### A target effective hole mass among crystals of three elements

Which of 12 crystals of three elements has an effective hole mass of 0.501 mₑ, within 0.040 mₑ? I calculate the effective hole mass with TASK in GPAW 26.7.0, one candidate at a time. The geometries were fixed in advance by a relaxation with HSE06, and these calculations used them as they were. For each candidate, the band gap is known from earlier calculations and is given here.

```
candidate  structure  band gap (eV)
Ca2HfO4       I4/mmm            4.9
Ba3Se2S         Immm            3.5
Ca2SnO4       I4/mmm            4.9
SrCaO2          R-3m            5.0
NbBiO4          P2/c            2.9
ScInS2           R3m            0.9
LiAsSe2          R3m            1.2
GePbTe2           Pm            1.3
CaMnF6         Fm-3m            3.3
BaZrN2        P4/nmm            1.9
Ba5TeSe4        I4/m            3.3
ScCuS2          R-3m            1.9
```

For crystals of three elements, earlier results suggest that the effective hole mass is mostly larger where the band gap is larger. I let this guide the search.

I begin the search with ScCuS2 and obtain an effective hole mass of 0.564 mₑ.

Too high, so the next candidate should have a smaller band gap. I pick GePbTe2, with 1.3 eV, which gives 0.470 mₑ.

With this crystal I have found the one with 0.501 mₑ, after two runs in all.